At which strain along [0001] under uniaxial stress does the mean nearest-neighbour distance of Zn2SeS (R3m) reach 2.3441 Å, within 0.0006 Å? Calculations with PBEsol in ABINIT 10.8.3 answer this. Runs could be performed at -0.8, 0, +0.8 and +1.6 % and at no other settings.

The first run, at 0 %, gives 2.3481 Å.

The value so far was too high. Since stretching a crystal usually moves its atoms apart, the next run moved to -0.8 %, which gave 2.3442 Å. That result is within the tolerance, and no further runs were needed.